Problem: from 15 crystals of space group F-43m, find a crystal with a maximum zone-centre phonon frequency without LO shift of 203.1 cm⁻¹ (tolerance 20.0 cm⁻¹). The maximum zone-centre phonon frequency without LO shift is computed with PBEsol in SIESTA for one candidate at a time.

The table below gives the mean nearest-neighbour distance of every candidate, taken from earlier calculations.

```
candidate,mean nearest-neighbour distance (Å)
KNaGeF6,1.998
CsRbInAgF6,2.334
MgHfTlAg,2.968
LuCu4Pt,2.570
Ni2CuSn,2.567
MgTiTlAg,2.911
KGaIn2,3.230
Li2AuGe,2.675
NaTlGeF6,2.019
TiInFeCo,2.593
ZrInFeCo,2.676
HgSO4,1.603
TlAgGeF6,2.039
MgZrTlAg,2.982
NiCuAgBi,2.783
```

For crystals of space group F-43m, earlier results suggest that a larger mean nearest-neighbour distance usually comes with a lower maximum zone-centre phonon frequency without LO shift, so the choice follows that trend.

For CsRbInAgF6, chosen first, the result is 497.2 cm⁻¹. The result is above the target. The next candidate should have a larger mean nearest-neighbour distance, and MgTiTlAg (mean nearest-neighbour distance 2.911 Å) gives 251.7 cm⁻¹. A linear estimate places the target near a mean nearest-neighbour distance of 3.025 Å. The next candidate is MgZrTlAg (2.982 Å), the closest of those remaining, with a result of 235.8 cm⁻¹. Since the value exceeds the target, we turn to a crystal with a larger mean nearest-neighbour distance, KGaIn2 (3.230 Å). Its result is 166.8 cm⁻¹. The search ends here without a result. According to the results so far and the rule that guided the search, the mean nearest-neighbour distance of the wanted crystal should lie in the interval from 2.982 Å to 3.230 Å. No untried candidate has a mean nearest-neighbour distance in that interval. The closest value, 235.8 cm⁻¹, belongs to MgZrTlAg.